Searching crystals of space group I4/mcm for a wanted mean nearest-neighbour distance

Here we search among 10 crystals of space group I4/mcm for one with a mean nearest-neighbour distance of 2.4037 Å, within 0.0100 Å. Each candidate is calculated in turn with EAM in LAMMPS 22 Jul 2025.

The mean atomic mass needs no new calculation. The values for all candidates are these:

| candidate | mean atomic mass (u) |
|---|---|
| NiMo2 | 83.53 |
| CuAg2 | 93.10 |
| Ta2Ni | 140.20 |
| Ta2Ag | 156.59 |
| Co2Ni | 58.85 |
| CuPt2 | 151.24 |
| Ta2Co | 140.28 |
| Zr2Ni | 80.38 |
| Co2Pd | 74.76 |
| Co2Ag | 75.25 |

Among crystals of space group I4/mcm, a higher mean atomic mass has mostly gone together with a larger mean nearest-neighbour distance in earlier results. This helps us decide which candidate to try. The first candidate is Co2Ni, and its mean nearest-neighbour distance comes out as 2.3279 Å. The result is below the target, so we pick a crystal with a higher mean atomic mass. NiMo2, at 83.53 u, gives 2.5097 Å. Drawing a straight line through the last two points, we expect the target at a mean atomic mass of roughly 69.14 u. Co2Pd, with 74.76 u, is nearest among those left. Its result is 2.3999 Å. The value agrees with the target within the tolerance, and the search is complete after three runs.